Biaxial strain in the (001) plane needed to reach a target volume per atom in W2TeO9 (P4/mmm)

The task is to find the biaxial strain in the (001) plane at which W2TeO9 (P4/mmm) has a volume per atom of 14.233 Å³, to within 0.050 Å³. The calculations use PBEsol in Quantum ESPRESSO. For this question, results exist at -2, -1, 0, +1 and +2 % only.

The search starts at −1 %, and the value there is 13.401 Å³. Because stretching a crystal usually gives it more volume, a result that is too low tells us which side to search on. The next run uses +1 % and gives 13.932 Å³. A straight line through the last two runs reaches the target at about +2.1 %. The nearest available setting is +2 %, which gives 14.207 Å³. That result is close enough to the target of 14.233 Å³, and no further runs are needed.

For reference, the runs described in this section are listed below in the order they were performed.

| strain (%) | volume per atom (Å³) |
|---|---|
| −1 | 13.401 |
| 1 | 13.932 |
| 2 | 14.207 |